Which of 14 crystals of space group Cm has a formation energy of -3.7494 eV/atom, within 0.1000 eV/atom? The formation energy is calculated with LDA in VASP 6.6.1, one candidate at a time.

The table lists the volume per atom of every candidate, as known from earlier calculations.

| candidate | volume per atom (Å³) |
|---|---|
| Ge2Sb2Se2S3 | 22.909 |
| InNiSn | 18.712 |
| AlInSbP | 26.402 |
| GaAlAs2 | 22.288 |
| ZnCd3Te4 | 31.564 |
| Y4ZrHfSi2O14 | 14.043 |
| Y3Ga2In3N8 | 12.252 |
| HfTi2WO8 | 12.424 |
| AlGa2InAs4 | 23.480 |
| Fe2NiPdPt2 | 12.804 |
| TiZnMoO6 | 11.240 |
| In2SiGeO7 | 12.138 |
| GaIn2P3 | 22.995 |
| Al2B3P3N2 | 11.641 |

In earlier results for crystals of space group Cm, volumes per atom and formation energies mostly rise together, a larger volume per atom going with a higher formation energy. This guides the choice.

Start with ZnCd3Te4: -0.3586 eV/atom. Too high, hence Y4ZrHfSi2O14, with volume per atom 14.043 Å³, which is smaller. It gives -3.7118 eV/atom. The result meets -3.7494 eV/atom within the tolerance, and this crystal is the one looked for.